The question is at which thickness of a film with (010) faces the work function of InAgSn (Amm2) reaches 4.16 eV, within 0.01 eV. Calculations with PBEsol in the unnamed code answer it. Runs are possible only at the following settings: 3.5, 5.2, 6.9 and 8.7 Å.

The search starts at 3.5 Å. The result is 4.09 eV. The first run used a setting at one end of the range. Its result was too low. Only settings on one side now remain. The next run uses 5.2 Å. It gives 4.14 eV. The target is still ahead in the same direction. The run at 6.9 Å gives 4.16 eV. The target of 4.16 eV is met within the tolerance. The search stops here.